This report follows a search among 12 crystals that contain arsenic. The target is an effective hole mass of 0.127 mₑ within 0.009 mₑ, and we calculate each candidate with r2SCAN in the unnamed code.

Earlier calculations give the band gap for each candidate, as the table lists.

| candidate | structure | band gap (eV) |
|---|---|---|
| SrCaCd4As4 | C2/m | 0.7 |
| Al2Ga4As3P3 | P1 | 1.7 |
| Lu2VAsO8 | I-4m2 | 3.8 |
| In4AsP3 | Amm2 | 0.7 |
| Al3Ga3Sb2As4 | Cm | 1.1 |
| Zn3Al3Sb2AsSe3 | Cm | 1.0 |
| MgAl4As4Se | R3m | 1.7 |
| AlGaInAs3 | Cm | 1.0 |
| Al2SbAs | P-4m2 | 1.1 |
| Al4Ga2SbAs3P2 | P1 | 1.5 |
| ZnGa2SiAs4 | I-42m | 1.3 |
| BeAl2SiAs4 | I-42m | 1.5 |

The search relies on earlier results for crystals that contain arsenic, in which a larger band gap mostly comes with a larger effective hole mass. The first candidate is Lu2VAsO8, and its effective hole mass comes out at 5.653 mₑ. The result is too high, so we move to a crystal with a smaller band gap: Zn3Al3Sb2AsSe3, with 1.0 eV. It gives 0.264 mₑ. The last value lies above the target, so the next candidate needs a smaller band gap. We choose SrCaCd4As4 (0.7 eV), which gives 0.133 mₑ. With this result the crystal matches 0.127 mₑ, and the search stops after three runs.